**Finding the strain along [1-100] under uniaxial stress at which Cd2TeSe (P3m1) reaches a target minimum direct gap**

At which strain along [1-100] under uniaxial stress does the minimum direct gap of Cd2TeSe (P3m1) reach 0.679 eV, within 0.006 eV? Calculations with HSE06 in PySCF should answer this. Before the calculations, each structure was relaxed with PBEsol. The available settings are -3, -2, -1 and 0 %, and no others.

At 0 %, the result is 0.800 eV. We started at the end of the range, and the result came out too high. That leaves settings on one side only. Next is -2 %, which gives 0.717 eV.

A straight line through the last two runs reaches the target at about -2.9 %. The nearest available setting is -3 %, which gives 0.677 eV. That is within the tolerance, so the search stops here.